Search over pressure for a chosen band gap of LiF (rock salt)

I want the pressure at which LiF (rock salt) has a band gap of 16.2 eV, to within 0.1 eV. The runs are GLLB-SC calculations in GPAW 26.7.0. I did not relax the structures with the method used for these numbers. They were relaxed with r2SCAN first. I can only run the calculations at 0, 5, 10 and 20 GPa.

The first setting I try is 0 GPa. Result: 15.2 eV. Result of the first run too low, and that run used the extreme setting at its end of the range. So I can only move one way. 10 GPa gives 16.2 eV. Close enough to 16.2 eV. I stop the search after two runs.